Adjusting the share of Ge replaced by Ti to obtain a chosen volume per atom for GeO2 (P3_221)

In this section I look for the share of Ge replaced by Ti that brings the volume per atom of GeO2 (P3_221) to 18.35 Å³, within 0.30 Å³, with calculations done in ABINIT at the PBE level. Only the settings 0, 33.3, 66.7 and 100 % were available for the runs.

At 33.3 %, the first calculation gives 16.06 Å³. This is too low, and one run alone does not show which way to go, so a second run was made at 0 %, which gives 14.29 Å³.

A linear estimate from the last two runs puts the target near 76 %, so I chose the nearest available setting, 66.7 %, where the result is 18.21 Å³. This meets the target of 18.35 Å³ within the tolerance, which brought the search to an end.